## Search among crystals of space group P2_1/m for a target maximum zone-centre phonon frequency without LO shift

This search looks among 10 crystals of space group P2_1/m for a maximum zone-centre phonon frequency without LO shift of 140.81 cm⁻¹, within 10.00 cm⁻¹, calculating one candidate at a time with PET-OMat-S in UPET 0.3.1.

The table lists the mean atomic mass of each candidate, which is already known.

```
candidate   mean atomic mass (u)
Pt2SiGe                    122.7
NiRuGe2                     76.3
HfTaNbN3                    82.4
Ti2NiIrSi2                  67.1
Ti2CoNiSi2                  44.9
Al6Se7                      55.0
CdSn2Te2Se                 114.0
CoPtSiGe                    88.7
ZrHfSiGe                    92.6
NaGeI3                      95.3
```

Among crystals of space group P2_1/m, a higher mean atomic mass has mostly gone with a lower maximum zone-centre phonon frequency without LO shift in earlier results. The search uses this as a guide.

1. Starting with NaGeI3, the maximum zone-centre phonon frequency without LO shift comes out as 170.28 cm⁻¹.
2. Since the result is too high, CdSn2Te2Se is chosen for its higher mean atomic mass (114.0 u). It gives 138.08 cm⁻¹.

The search is complete, since this crystal's result is within the tolerance.